Finding the share of Ba replaced by Pb that gives BaSe (rock salt) a chosen bulk modulus

This section looks for the share of Ba replaced by Pb at which the bulk modulus of BaSe (rock salt) comes to 45.4 GPa (to within 0.4 GPa). The calculations use PET-OMAD-S in UPET. Calculations can be run only at the following settings: 0, 25, 75 and 100 %.

The search starts at 100 %. The result there is 47.8 GPa. With the first setting already at the limit of the range and its result too high, every remaining candidate lies on one side. Next in line is 25 %, with a result of 39.7 GPa. A straight line through the last two runs reaches the target at about 78 %. The nearest available setting is 75 %, which gives 45.6 GPa. That is close enough to the target to count, and the search ends here.